## Target volume per atom of Cu2AuSn3 (Cm): scan over biaxial strain in the (001) plane

Calculations with MACE-MPA-0 in MACE were run for Cu2AuSn3 (Cm) to find the biaxial strain in the (001) plane giving a volume per atom of 21.23 Å³, within 0.03 Å³. The available settings were -1.5, -0.75, 0, +0.75 and +1.5 %, and no runs were made at other values.

A first run was made at -0.75 %. It gave 20.84 Å³.
The next setting followed from physics: stretching a crystal usually gives it more volume. As the value was too low, we ran 0 %, which gave 20.96 Å³.
The last two runs, joined by a straight line, pointed to about +1.69 %. The next run was therefore made at +1.5 %, the nearest available setting, and gave 21.23 Å³.
With this result inside the tolerance, the search was complete after three runs.